The question is at which biaxial strain in the (010) plane the band gap of GaInS3 (Cmc2_1) reaches 1.45 eV, within 0.02 eV. Calculations with rVV10 in the unnamed code answer it. No runs can be made at settings other than -1.5, -0.75, 0, +0.75 and +1.5 %.

A first run at 0 % gives 1.27 eV. The value is too low. A single run cannot show the direction. So a second run is made at +0.75 %, giving 1.16 eV. By a straight line through the last two points, the target lies near -1.23 %. -1.5 % is the nearest setting available. It yields 1.45 eV. The tolerance is met. The search concludes with three runs in total.